Here's a search for the biaxial strain in the (001) plane at which TaNb3As2P2 (Cm) has a density of 8.527 g/cm³ (tolerance 0.020 g/cm³). All runs are r2SCAN, done in VASP 6.6.1. We can only run at -2, -1, 0, +1 and +2 %, which means the closest match among those is the best we can report.

At 0 %, the first calculation comes out at 8.345 g/cm³. As the value is too low and stretching a crystal usually lowers its density, the search shifts to -2 %. That run gave 8.540 g/cm³. This one is inside the tolerance, which ends the search. Between the calculated settings, interpolation puts exactly 8.527 g/cm³ at around -1.87 %.